### A target substitution energy among point defects in crystals that contain gallium

We want to find, among 10 point defects in crystals that contain gallium, a crystal whose substitution energy is 1.162 eV, allowing 0.090 eV. The substitution energy is calculated for one candidate after another with PBEsol in the unnamed plane-wave code.

From earlier calculations we already know the distance to the site's neighbours of every candidate. They are collected here.

| candidate | crystal structure | defect | mean distance to neighbours (Å) |
|---|---|---|---|
| GaInSb2 | R3m | Ge-doped, cell of 32 atoms | 2.706 |
| V2GaC | P6_3/mmc | Si-doped, cell of 32 atoms | 2.762 |
| GaAs | zinc blende | Ta-doped, cell of 32 atoms | 2.498 |
| Ga6Sb3As2P | Cm | Sn-doped, cell of 24 atoms | 2.597 |
| GaAlAs2 | P3m1 | Cd-doped, cell of 48 atoms | 2.568 |
| Ga5InBAs7 | R3m | Sn-doped, cell of 56 atoms | 2.592 |
| Ba2NbGaO6 | P4/mmm | N-doped, cell of 40 atoms | 1.975 |
| GaIn2AsP2 | Cm | Hg-doped, cell of 36 atoms | 2.541 |
| Ga2In2AsN3 | R3m | Pb-doped, cell of 32 atoms | 2.286 |
| Ta2GaC | P6_3/mmc | Zn-doped, cell of 32 atoms | 2.948 |

For point defects in crystals that contain gallium, earlier results suggest that where the distance to the site's neighbours is larger, the substitution energy is mostly lower. That points us toward the next candidate.

For Sn-doped Ga5InBAs7, the first candidate, the substitution energy is 0.435 eV.

Too low. The next candidate, Hg-doped GaIn2AsP2, has a smaller distance to the site's neighbours of 2.541 Å and gives 1.171 eV.

This is the crystal we were looking for, and the search ends here.